**Tuning the mean nearest-neighbour distance of InBN2 (R3) by varying the pressure**

This search looked for the pressure that gave InBN2 (R3) a mean nearest-neighbour distance of 1.6267 Å, within 0.0008 Å. The mean nearest-neighbour distance was calculated with PBE+D3(BJ), using VASP. Because runs were possible at 0, 2.5, 5 and 10 GPa only, the search was restricted to this set of settings.

I started at 0 GPa, which gave 1.6346 Å. At this point the value was too high. From physics, pressure usually brings the atoms closer together. Following this, 2.5 GPa was run next and gave 1.6304 Å. A linear estimate based on the last two runs gave about 4.7 GPa. The run at the nearest available setting, 5 GPa, gave 1.6264 Å. As this was close enough to 1.6267 Å, the search was finished.